# Setting the lattice parameter c of Sr2IrS2O2 (I4/mmm) by pressure

The question is at which pressure the lattice parameter c of Sr2IrS2O2 (I4/mmm) reaches 14.430 Å, within 0.030 Å. I answered it with PBE calculations in CP2K. The settings available to me are 0, 2.5, 5 and 7.5 GPa, and nothing in between.

The first run, at 0 GPa, gives 15.089 Å. The current value is too high. The relevant fact here is that pressure usually shortens the lattice parameters. Following it, the next setting is 5 GPa. That run gives 14.593 Å. From the last two runs, a linear estimate gives about 6.6 GPa. The closest available choice is 7.5 GPa. The result there is 14.421 Å. This one is within the tolerance. The search is finished.

Here are all the runs, in the order I made them.

| pressure (GPa) | c (Å) |
|---|---|
| 0 | 15.089 |
| 5 | 14.593 |
| 7.5 | 14.421 |